**Finding the pressure that gives TiIr3 (Cu3Au type) a target change in volume per atom**

Here we search for the pressure that brings the change in volume per atom of TiIr3 (Cu3Au type) to −1.21 % within 0.08 %, using PBEsol in Quantum ESPRESSO 7.5. Our choice is restricted to 2, 4, 6 and 8 GPa, because these are the only settings at which a run can be done.

The starting run at 2 GPa comes out at −0.60 %. With the first run at one end of the range giving too high a value, the search can only continue toward the other end. The next step is 4 GPa, which yields −1.19 %. This is close enough to −1.21 %, so the search is complete after two runs.